At what pressure does the lattice parameter c of WMoO6 (P4/mmm) reach 7.5753 Å, to within 0.0040 Å? Calculations with PBE in CP2K 2026.2 answer the question. Any answer has to come from a short list, since runs are available at 0, 2.5, 5 and 7.5 GPa and nowhere in between.

The first run, at 0 GPa, gives 7.6321 Å.

Because pressure usually shortens the lattice parameters, a value that is too high points towards 5 GPa. Running that setting yields 7.5773 Å. The result is within the tolerance, so the search finishes after two runs.